## Finding the strain along [010] under uniaxial stress that gives MgZn2O3 (Imm2) a desired transverse strain

This section seeks the strain along [010] under uniaxial stress at which MgZn2O3 (Imm2) attains a transverse strain of -0.806 %, to within 0.080 %, using rigid-ion Morse as implemented in LAMMPS. Calculations are available only at -2, -1, +1 and +2 %, so the answer can be given only in terms of these settings.

Starting at +1 %, the first run returns -0.404 %.

The present value is too high. Given that a crystal that is stretched in one direction usually shrinks across it, the appropriate step is towards +2 %, and the run at that setting returned -0.823 %.

Since this agrees with the target of -0.806 % within the tolerance, no further runs are needed.